**Searching crystals of 5 elements for a target minimum direct gap**

We search 9 crystals of 5 elements for a minimum direct gap of 0.6 eV within 0.1 eV, running r2SCAN in GPAW for one candidate after another. Known values of formation energy from earlier calculations are collected here for all candidates.

<table>
<tr><th>candidate</th><th>structure</th><th>formation energy (eV/atom)</th></tr>
<tr><td>Mg2BeCd2HgS6</td><td>Pm</td><td>-1.0305</td></tr>
<tr><td>KPTeH2O3</td><td>Cm</td><td>-1.4440</td></tr>
<tr><td>BaSrHfTiO6</td><td>F-43m</td><td>-3.5043</td></tr>
<tr><td>BaCaZrHfO6</td><td>Pm</td><td>-3.5520</td></tr>
<tr><td>ZnAlInTe2S2</td><td>C2</td><td>-0.7571</td></tr>
<tr><td>CsRbPdBr5Cl</td><td>Imm2</td><td>-1.3179</td></tr>
<tr><td>Al4Cu2AsPSe4</td><td>C222</td><td>-0.7246</td></tr>
<tr><td>ZnCu2GeSe2S2</td><td>Pmn2_1</td><td>-0.5096</td></tr>
<tr><td>SrCaHfPbO6</td><td>F-43m</td><td>-2.6493</td></tr>
</table>

The choice of candidate follows a trend seen in earlier results for crystals of 5 elements: a higher formation energy mostly comes with a smaller minimum direct gap.

The first candidate is BaCaZrHfO6, with a minimum direct gap of 4.3 eV.

Too high. The next candidate, ZnCu2GeSe2S2, has a higher formation energy of -0.5096 eV/atom and gives 0.6 eV.

It is the crystal that was looked for, found after two runs.